At which biaxial strain in the (100) plane does the minimum direct gap of Al2Cu2TeS3 (C2) come to 1.11 eV, within 0.01 eV? This is determined with PBEsol in VASP. Calculations are available for 0, +0.75, +1.5 and +2.25 % only.

At 0 %, the first run yields 1.16 eV.

The first run was made at the extreme setting and gave a value that is too high, so only settings on one side remain. The next run, at +1.5 %, gives 1.08 eV.

A straight line through the last two runs reaches the target at about +0.94 %. The nearest available setting, +0.75 %, gives 1.12 eV.

With this, the tolerance is satisfied. In total, three runs were made.